I want to find which of 15 crystals that contain niobium has a transverse speed of sound of 3.831 km/s, within 0.100 km/s. I calculate the transverse speed of sound for one candidate at a time with PET-OMat-S in UPET. Listing the mean nearest-neighbour distance of each candidate, taken from calculations done before:

```
candidate  structure  mean nearest-neighbour distance (Å)
TiNb3N4         R-3m                                 2.19
HfNbSi2         Pmmm                                 2.66
TaNb3P4           Cc                                 2.54
Nb3VP4          Pmm2                                 2.49
Nb3Ge          Pm-3n                                 2.66
TiNbCN        I4_1md                                 2.15
Nb2CoCu           Pm                                 2.62
NbCo2Ru       P4/mmm                                 2.64
NbRuN         P4/nmm                                 2.11
Ta4Nb3C7        R-3m                                 2.23
NbW2Mo          Pmmm                                 2.77
Hf2NbMoN4       P3m1                                 2.24
Hf2Nb4C3        C2/m                                 2.21
NbN          WC type                                 2.25
Hf3NbFe8        P3m1                                 2.56
```

Previous results for crystals that contain niobium link a larger mean nearest-neighbour distance with a lower transverse speed of sound in most cases, and I choose the next candidate with that in mind. First run: NbW2Mo, with a transverse speed of sound of 2.703 km/s. That falls short, so I went to a smaller mean nearest-neighbour distance with Nb3VP4 (2.49 Å): 4.301 km/s. By a straight line through the last two points, the target lies at a mean nearest-neighbour distance of about 2.57 Å. Of the candidates left, Hf3NbFe8 is closest with 2.56 Å. It gives 2.413 km/s. The linear estimate from the last two results is a mean nearest-neighbour distance of about 2.51 Å. The closest remaining candidate is TaNb3P4, at 2.54 Å, which gives 3.824 km/s. This is within tolerance, so the search ends here after four runs.